Question: at which biaxial strain in the (100) plane does the mean nearest-neighbour distance of Si3GeO8 (C2/m) reach 1.754 Å, within 0.003 Å? Calculations with PET-MAD-S 1.6 in UPET 0.3.1 answer it. We can run at -3, -1.5, 0, +1.5 and +3 % only.

The first run, at 0 %, gives 1.771 Å.

The value so far is too high. Since stretching a crystal usually moves its atoms apart, the next run uses -1.5 %, which gives 1.756 Å. That is close enough to the target of 1.754 Å, and the search stops after two runs.